**Determination of the strain along [010] under uniaxial stress at which Si2Ge3Sn3 (Pmm2) attains a specified density**

This entry documents a search for the strain along [010] under uniaxial stress at which Si2Ge3Sn3 (Pmm2) attains a density of 4.830 g/cm³ (tolerance 0.006 g/cm³), using PBE+D3(BJ) in CP2K. Results exist for the settings -1, 0, +1 and +2 % only. Intermediate settings were not computed.

The search begins at 0 %, where the result is 4.870 g/cm³. As stretching a crystal usually lowers its density, and the value obtained so far was too high, the search continued with +2 %. The result was 4.813 g/cm³.

A straight line through the last two runs reaches the target at about +1.4 %. The nearest available setting is +1 %, which gives 4.841 g/cm³. The closest result, 4.841 g/cm³, was obtained with +1 %, but it is not within the tolerance. Neither is the result of the neighbouring setting. The two settings, +1 % and +2 %, give values on either side of 4.830 g/cm³, and a linear estimate places the target at approximately +1.4 %.